## Elastic constant C33 as a criterion for choosing among crystals that contain lead

Among 9 crystals that contain lead, one is sought whose elastic constant C33 equals 206.75 GPa to within 6.00 GPa. Candidates are calculated in turn with PBEsol, using the unnamed code. Listed below is the formation energy of each candidate, as found in earlier calculations.

| candidate | structure | formation energy (eV/atom) |
|---|---|---|
| SrPbO2 | P-3m1 | -1.823 |
| Sr2MnPbO6 | P-3m1 | -1.920 |
| Sn2PbSe2S | P3m1 | -0.482 |
| Pb4Bi2O | I4/mmm | -0.232 |
| Ba3Hf2PbO9 | P4/mmm | -2.866 |
| Pb6As3P | R-3m | 0.191 |
| Pb3BPO3 | P6_3/mmc | -1.119 |
| CdPbTeSe | R3m | -0.396 |
| La5Pb3Br | P6_3/mcm | -0.916 |

The selection is guided by a trend found earlier for crystals that contain lead: those with a higher formation energy tend to have a lower elastic constant C33.

The first candidate is Pb4Bi2O, for which the elastic constant C33 comes out as 100.52 GPa.

A lower formation energy is called for, as the last value was too low. For Pb3BPO3, with a formation energy of -1.119 eV/atom, the calculation gives 44.14 GPa.

The calculation for Pb3BPO3 does not follow the rule of thumb, as the result moves away from the target. Other factors besides the formation energy are evidently involved, and further candidates are considered. Being too low, this result points to a crystal with a lower formation energy. The choice falls on Ba3Hf2PbO9 (-2.866 eV/atom), which yields 294.79 GPa.

The last two results, joined by a straight line, suggest a formation energy of about -2.252 eV/atom. Among the candidates not yet calculated, Sr2MnPbO6 (-1.920 eV/atom) is closest. It gives 211.95 GPa.

The search thus ends with this crystal, whose value matches the target of 206.75 GPa within the tolerance.